Calculations with MACE-MPA-0 in MACE are used to search 11 crystals that contain carbon for one with a mean nearest-neighbour distance of 2.0884 Å, within 0.0200 Å. Only one candidate is calculated at a time. For all candidates, the mean atomic mass is known in advance. The values are as follows.

```
candidate   structure  mean atomic mass (u)
Ti2AlC       P6_3/mmc                  33.7
WC          NiAs type                  97.9
Li4SiCO6           C2                  13.7
Ta5NbC6           P-6                  89.1
Mn3AlC          Pm-3m                  40.8
Si5Ge2Sn2C         Cm                  53.5
Si5SnC6            Pm                  27.6
TiTaNbC3         Imm2                  59.6
ErNbC2           R-3m                  71.0
Si6GeC5          P31m                  25.1
Si5SnPbC5        P3m1                  43.9
```

For crystals that contain carbon, earlier results indicate that the mean nearest-neighbour distance is mostly larger where the mean atomic mass is higher. This trend is used in choosing the next candidate.

Si5SnC6 is calculated first. The result is 1.9110 Å.

A value below the target calls for a crystal with a higher mean atomic mass. The choice falls on Si5Ge2Sn2C (53.5 u), which yields 2.2534 Å.

From a linear estimate based on the last two results, the target should be met at a mean atomic mass near 41.0 u. The closest candidate left is Mn3AlC, with 40.8 u, for which 2.0772 Å is obtained.

Since the target of 2.0884 Å is met within the tolerance, this crystal is taken as the answer.